Finding the strain along [0001] under uniaxial stress that gives NaNbSeS (P-6m2) a target minimum direct gap

The question is at which strain along [0001] under uniaxial stress the minimum direct gap of NaNbSeS (P-6m2) reaches 0.825 eV, within 0.005 eV. I answered it with optB88-vdW calculations in CP2K 2026.2. Before these calculations, the structures had been relaxed with a different method, LDA. For this one, runs can be done at -2.25, -1.5, -0.75 and 0 % and nowhere in between.

A first calculation at 0 % comes out at 0.891 eV.

Too high on the first try, and that try was already at one end of the range. So the remaining candidates all lie on one side, and the next run uses -0.75 %, giving 0.856 eV.

Fitting a straight line to the last two runs suggests -1.41 %. The closest setting on offer is -1.5 %, and the result is 0.828 eV.

The result is within the tolerance around the target, which ends the search after three runs.